**Adjustment of the pressure to reach a chosen lattice parameter a for TaNbC2 (P-6m2)**

The aim here is to find the pressure at which TaNbC2 (P-6m2) has a lattice parameter a of 3.6771 Å, within 0.0050 Å, using PBE calculations in GPAW. No intermediate settings are available, as runs are limited to 0, 5, 10 and 20 GPa.

We start at 10 GPa, which gives 3.6538 Å. Because pressure usually shortens the lattice parameters and the current value is too low, the workflow selects 0 GPa as the next setting. It returns 3.7048 Å. Drawing a straight line through the two most recent points suggests about 5.4 GPa. The closest setting that can be used is 5 GPa, yielding 3.6782 Å. As this falls within the tolerance, the search is complete after three runs.